# How the biaxial strain in the (100) plane controls the density of HfO2 (C2/m)

We want to know the biaxial strain in the (100) plane for which the density of HfO2 (C2/m) comes to 8.219 g/cm³ within 0.010 g/cm³. Calculations with PET-OMAD-S, carried out in UPET, will tell us. Only -1.6, -0.8, 0, +0.8 and +1.6 % are available as settings for the runs, and any answer must be chosen from among them.

A first run at 0 % gives a value of 8.155 g/cm³. Since the value is too low and stretching a crystal usually lowers its density, there is no need to test settings on the other side. The next run, at -1.6 %, produces 8.281 g/cm³. Fitting a straight line through the last two runs, we expect the target at about -0.81 %, so the next run is at -0.8 %, the nearest possible setting. It gives 8.217 g/cm³. That is close enough to the target of 8.219 g/cm³, and the search stops after three runs.